The search concerned Zn3CdTeSe3 (Pmm2): at which share of Se replaced by S would its density be 4.780 g/cm³, within 0.030 g/cm³? It was carried out with PBE in VASP. Calculations could be performed at 0, 33.3, 66.7, 83.3 and 100 %, and at these settings alone.

Starting at 66.7 %, the calculation gave 4.874 g/cm³. As the result lay above the target and the direction was not yet known, a second run was made at 33.3 %. This gave 5.082 g/cm³.

A linear estimate from the last two runs placed the target near 82 %. The run was made at the nearest available setting, 83.3 %, and gave 4.761 g/cm³. The result was therefore close enough to the target of 4.780 g/cm³, and no further runs were made.